Finding a target Debye temperature within crystals that contain iron

Among 9 crystals that contain iron, we look for a Debye temperature of 435.6 K, allowing a tolerance of 4.0 K. The Debye temperature is computed with PBEsol in the unnamed plane-wave code, one candidate at a time.

The volume per atom of each candidate is known from earlier calculations and is listed in the following table.

```
candidate            volume per atom (Å³)
FeAsI (Pmn2_1)                      18.72
FeGe2 (P4/mmm)                      14.10
Fe6Si2B (P-62m)                     10.38
ThFe2Si2 (I4/mmm)                   15.23
FeCo (CsCl type)                    10.98
ScFe2 (cubic Laves)                 13.34
AlFe7 (I4/mmm)                      11.06
Mn2FeP6C6 (P-31m)                   16.56
MnFeC2O6 (R-3)                       9.67
```

The choice of the next candidate follows a tendency seen in earlier results for crystals that contain iron, where a larger volume per atom mostly goes with a lower Debye temperature. Starting with Fe6Si2B, we obtain a Debye temperature of 570.3 K. With the result above the target, we continue with Mn2FeP6C6, whose volume per atom is larger at 16.56 Å³. It gives 417.5 K. The last two results define a straight line that reaches the target at a volume per atom of about 15.83 Å³. The nearest candidate still available is ThFe2Si2, with 15.23 Å³, and its result is 436.5 K. This value agrees with the target of 435.6 K within the tolerance, so this crystal is the one looked for.